**Choice of pressure for a target volume per atom in ZnCdO2 (P3m1)**

At what pressure does ZnCdO2 (P3m1) have a volume per atom of 12.7 Å³, to within 0.2 Å³? I find out with calculations in UPET, using PET-OMat-S+D3(BJ). The available settings are limited to 0, 5, 10 and 20 GPa. No other settings can be run.

Beginning with 5 GPa, I get 13.7 Å³. Because pressure lowers the volume per atom, a value that is too high tells me which side to search. I choose 20 GPa and obtain 12.4 Å³. The results at 5 GPa and 20 GPa fall on either side of the target. A run at 10 GPa, in between, gives 13.2 Å³. I end the search without a match. Between 10 GPa and 20 GPa, two neighbouring settings, the result passes 12.7 Å³, yet both fall outside the tolerance. Of the two, 20 GPa comes closest with 12.4 Å³. Interpolating linearly, I place the target at about 16.3 GPa.